Among 9 crystals that contain copper, the one with a volume per atom of 15.9 Å³, within 0.6 Å³, was sought. The volume per atom was calculated for one candidate at a time with r2SCAN in the unnamed plane-wave code. For all candidates, the mean atomic mass is known in advance, as listed below.

```
candidate           mean atomic mass (u)
AlCu2Ag (P-6m2)                       65
AlGaCu2O4 (R-3m)                      36
Cu2O (Cmcm)                           48
Li4Cu3AgS4 (I-42m)                    38
Ba2CuS3 (P-6)                         72
ZnCu2GeTe4 (I-42m)                    97
SrCuP (P6_3/mmc)                      61
Cu3W4 (P6/mmm)                       132
GaInCu2O4 (P-3m1)                     47
```

Earlier results for crystals that contain copper show that those with a higher mean atomic mass mostly have a larger volume per atom. This relation was used to guide the choice of candidates.

The first candidate is Ba2CuS3, whose volume per atom was calculated as 34.7 Å³.

A crystal with a lower mean atomic mass was needed after this high value, and AlGaCu2O4, at 36 u, was calculated, giving 10.4 Å³.

Drawing a straight line through the last two results gives a mean atomic mass of about 44 u. Calculation of GaInCu2O4, the nearest remaining candidate at 47 u, yielded 12.3 Å³.

According to a linear estimate, a mean atomic mass of about 68 u is required. The nearest candidate left is AlCu2Ag, at 65 u, which gave 16.0 Å³.

With this, the sought crystal was found after four runs in total.